# Dependence of the uniaxial stress of Cs4MnAs2Cl12 (R-3m) on the strain along [1-100] under uniaxial stress

For Cs4MnAs2Cl12 (R-3m), the strain along [1-100] under uniaxial stress is varied until the calculated uniaxial stress equals -0.40 GPa within 0.04 GPa. All runs use PBEsol in Quantum ESPRESSO. Calculations are available only at the settings -1.5, -0.75, +0.75 and +1.5 %.

At +1.5 %, the first calculation yields 0.35 GPa.

At this stage the value was too high. It is known that more stretching needs more tensile stress. The search therefore turned to +0.75 %, and the result was 0.17 GPa.

A straight line through the last two runs reaches the target at about -1.63 %. The nearest available setting is -1.5 %, which gives -0.41 GPa.

This is close enough to the target of -0.40 GPa, and the search stops.